**Dependence of the change in volume per atom of CaIrO3 (Cmcm) on pressure**

The question is which pressure gives CaIrO3 (Cmcm) a change in volume per atom of −6.24 %, allowing 0.30 %. It is settled by PET-OMat-S calculations in UPET 0.3.1. Of all possible settings, only 4, 8, 12 and 16 GPa are covered by calculations.

At 8 GPa, the starting point, the result is −4.37 %.

This is too high. A single run does not show which way to go, so a second run is made at 4 GPa. It gives −2.32 %.

The last two runs, joined by a straight line, point to roughly 11.6 GPa. 12 GPa is the closest setting available and yields −6.21 %.

With that, the result lies within the tolerance, and the search stops after three runs.